A target density among crystals of space group I-4 that contain oxygen

We have 13 crystals of space group I-4 that contain oxygen and want one with a density of 7.7 g/cm³, give or take 0.1 g/cm³. The density is obtained from SevenNet-l3i5 calculations in SevenNet, for one candidate after another. The table below gives the known mean atomic mass of each candidate.

| candidate | mean atomic mass (u) |
|---|---|
| GeCO4 | 24.8 |
| SrCaW2O8 | 51.9 |
| MgZn4O5 | 36.6 |
| Sc2CdO4 | 38.0 |
| GaPO4 | 27.4 |
| SnSiO4 | 35.1 |
| LaScTaNbO8 | 48.8 |
| SiGeSn2O8 | 38.8 |
| Zn4SiGeO8 | 35.0 |
| TaOsSb2O8 | 61.9 |
| LuYV2O8 | 41.1 |
| Zr2SiGeO8 | 34.3 |
| BeSO4 | 17.5 |

Among crystals of space group I-4 that contain oxygen, a higher mean atomic mass has mostly gone together with a higher density in earlier results, and we use this to choose. For the first candidate, BeSO4, the calculation gives 2.3 g/cm³. Since this falls short, we choose a candidate with a higher mean atomic mass, namely SrCaW2O8 (51.9 u). Its result is 6.0 g/cm³. Too low. The next candidate, TaOsSb2O8, has a higher mean atomic mass (61.9 u) and gives 7.7 g/cm³. Since the result lies within the tolerance, this is the crystal sought and no further candidates need checking.